## Matching a target substitution energy within point defects in crystals that contain silicon

The question here is which of 10 point defects in crystals that contain silicon has a substitution energy of 0.8 eV, within 0.2 eV. We calculate the substitution energy for one candidate at a time with PBE in the unnamed plane-wave code.

Earlier calculations give the change in volume per atom for each candidate:

| candidate | crystal structure | defect | change in volume (%) |
|---|---|---|---|
| Ti7PtSi8 | Pm | As-doped, cell of 32 atoms | 0.98 |
| Si4GeC5 | P3m1 | Bi-doped, cell of 40 atoms | 3.39 |
| ScInSiGeO7 | P1 | P-doped, cell of 33 atoms | 4.88 |
| LuMnCoSi2 | I-4m2 | Y-doped, cell of 25 atoms | 0.65 |
| Si8GeC7 | Pm | Ga-doped, cell of 32 atoms | 0.97 |
| CaSiGe | R3m | Zn-doped, cell of 36 atoms | 0.89 |
| Si3Ge5Sn2 | R3m | In-doped, cell of 30 atoms | -0.33 |
| ZrTiSi2 | Pmn2_1 | V-doped, cell of 32 atoms | -0.69 |
| CoNi3Si8 | Pmmm | Sn-doped, cell of 24 atoms | 3.74 |
| Co4SiGe3 | R3 | Ga-doped, cell of 32 atoms | 0.77 |

Among point defects in crystals that contain silicon, a larger change in volume per atom has mostly gone together with a higher substitution energy in earlier results, which helps guide the choice here.

First up is Sn-doped CoNi3Si8, with a substitution energy of 1.4 eV.

That is too high. The next candidate, Bi-doped Si4GeC5, has a smaller change in volume per atom (3.39 %) and gives 6.0 eV.

The result for Bi-doped Si4GeC5 moved away from the target, against the rule of thumb, so the change in volume per atom is not all that counts here. We carry on with the search. To bring the value down, we choose a crystal with a smaller change in volume per atom, namely V-doped ZrTiSi2 (-0.69 %). The result is 0.9 eV.

The result falls inside the tolerance, so this crystal is the one we were after.